# Identifying one of the crystals that contain rubidium with a specified band gap

Of 14 crystals that contain rubidium, the one whose band gap equals 2.85 eV to within 0.10 eV is to be identified. Calculations are done singly, with PBEsol using SIESTA. The crystal structures were relaxed beforehand with r2SCAN. The mean atomic mass is already known for every candidate and is listed below.

| candidate | structure | mean atomic mass (u) |
|---|---|---|
| RbIn2MoF6 | Fm-3m | 52.50 |
| CsRbSn2Br6 | P4/mmm | 93.52 |
| Rb2ZnCuCl6 | P-3m1 | 51.26 |
| CsRbPdIBr5 | Imm2 | 94.58 |
| RbPbBr3 | Pnma | 106.48 |
| Rb3Ag3As2 | R-3m | 91.23 |
| Rb2MnS2 | Ibam | 58.00 |
| CsRbPb2Br6 | Pmn2_1 | 111.22 |
| Rb2ZnNiCl6 | P-3m1 | 50.77 |
| RbCuCl3 | P6_3/mmc | 51.07 |
| RbFeCl3 | P6_3/mmc | 49.53 |
| Rb4Ni3Pd3S8 | C2 | 60.76 |
| Cs3RbPb4Br12 | Pm | 113.59 |
| Rb2InAgCl6 | Fm-3m | 60.63 |

Previous results for crystals that contain rubidium point to a common tendency, namely that a higher mean atomic mass mostly accompanies a larger band gap. This informs the choice.

The first calculation, for Rb2ZnNiCl6, yielded 1.22 eV.

As the value is too low, the search moved to a higher mean atomic mass, choosing Rb3Ag3As2 (91.23 u). The calculation gave 1.38 eV.

The result falls short of the target. The next candidate is therefore Cs3RbPb4Br12, whose mean atomic mass is higher at 113.59 u. Its result was 2.79 eV.

This identifies the crystal in question, and no further candidates were examined.